GaAlAs2 (Cm): the share of As replaced by P at which a target band gap is reached

The question is at which share of As replaced by P the band gap of GaAlAs2 (Cm) reaches 1.83 eV, within 0.02 eV. It is answered by HSE06@PBE calculations in GPAW 26.7.0. Prior to these calculations, the structures were relaxed with PBEsol. Runs can be performed at the following settings only: 0, 33.3, 66.7, 83.3 and 100 %.

A first run at 83.3 % gives 2.16 eV. This lies above the target. To see which way to go, a second run is made at 100 %, which gives 2.26 eV. From a straight line through the last two results, the target is expected near 28 %. The run is made at 33.3 % and gives 2.04 eV. Since the last step was in the right direction but too small, 0 % is calculated next, yielding 1.83 eV. With this, the target of 1.83 eV is met within the tolerance, and the search is ended.